PBE calculations in GPAW locate the pressure that gives MnCrSe2 (P-3m1) a mean nearest-neighbour distance of 2.5275 Å, within 0.0050 Å. The setup permits calculations at 0, 2.5, 5 and 10 GPa and at no other settings.

Starting at 5 GPa, the result is 2.5719 Å. The current result is too high, and pressure usually brings the atoms closer together. The search therefore tries 10 GPa next and obtains 2.5308 Å. This is close enough to 2.5275 Å to meet the tolerance, so no further runs follow.